We seek the biaxial strain in the (001) plane that brings the mean nearest-neighbour distance of AlB2PN2 (I-4m2) to 1.7427 Å. The tolerance is 0.0020 Å. Calculations use LDA in SIESTA. Calculations are available only at -2.4, -1.2, 0, +1.2 and +2.4 %.

We start at 0 %. This gives 1.7535 Å. The current result is too high. It is known that stretching a crystal usually moves its atoms apart. The search therefore moves to -2.4 %, which gives 1.7297 Å. A straight line through the last two runs reaches the target at about -1.1 %. The nearest available setting is -1.2 %. It gives 1.7415 Å. It matches the target of 1.7427 Å within the tolerance. No further runs are needed.